## Determination of the pressure that gives AlN (wurtzite) a prescribed change in volume per atom

This entry determines the pressure at which AlN (wurtzite) attains a change in volume per atom of −2.9 %, within a tolerance of 0.1 %. The calculations use PET-OMAD-S and were run in UPET 0.3.1. The available settings are restricted to 1.5, 3, 4.5 and 6 GPa, and no intermediate values can be computed.

The initial run is made at 4.5 GPa. It gives −2.2 %. This is too high. Since a single run does not show in which direction to proceed, a second run is made at 3 GPa. It gives −1.5 %. A linear estimate from the last two results places the target near 6.0 GPa. The run is therefore made at 6 GPa, the closest setting available, and yields −2.9 %. This result agrees with the target of −2.9 % within the tolerance, and the search ends after three runs.